Aim: find among 9 crystals of three elements one whose bulk modulus is 79 GPa, within 3 GPa. Candidates are run one by one with AM05 in SIESTA 5.4.2. The mean nearest-neighbour distance of each candidate is known from earlier calculations:

| candidate | structure | mean nearest-neighbour distance (Å) |
|---|---|---|
| Hg4SeS3 | P-43m | 2.59 |
| LiAl5S8 | F-43m | 2.33 |
| SnClF | P4/nmm | 2.67 |
| La4SbAs3 | Pm-3m | 3.11 |
| InB3P4 | P-43m | 2.10 |
| InCuO2 | R-3m | 1.93 |
| LiGa2Pd | Heusler | 2.64 |
| WMoN2 | P3m1 | 1.98 |
| ReTeS | F-43m | 2.49 |

Among crystals of three elements, a larger mean nearest-neighbour distance has mostly gone with a lower bulk modulus in earlier results. The search uses this as a guide.

1. The calculation for WMoN2, the first candidate, gives 303 GPa.
2. Too high. Moving to a larger mean nearest-neighbour distance, we try La4SbAs3 (3.11 Å), which gives 62 GPa.
3. Since that is too low, SnClF is run next for its smaller mean nearest-neighbour distance (2.67 Å). It gives 54 GPa.
4. SnClF does not follow the rule of thumb: its result is further from the target. Mean nearest-neighbour distance alone is not enough to guide the choice, and we go on. Since that is too low, ReTeS is run next for its smaller mean nearest-neighbour distance (2.49 Å). It gives 77 GPa.

This is the crystal we were looking for, so the search stops here.